### TiSiC2 (R3m): thickness of a film with (11-20) faces required for a given surface energy

The thickness of a film with (11-20) faces at which the surface energy of TiSiC2 (R3m) equals 2.098 J/m², to within 0.004 J/m², is found by calculations in UPET with PET-MAD-S 1.6. The calculations are restricted to the settings 4.8, 6.4, 8 and 9.6 Å.

A first calculation at 4.8 Å returns 2.167 J/m². The first run used a setting at one end of the range, and its value was too high. Only settings on one side remain, so the next run uses 6.4 Å. It gives 2.096 J/m². The result lies within the tolerance, and the search stops here, after two runs.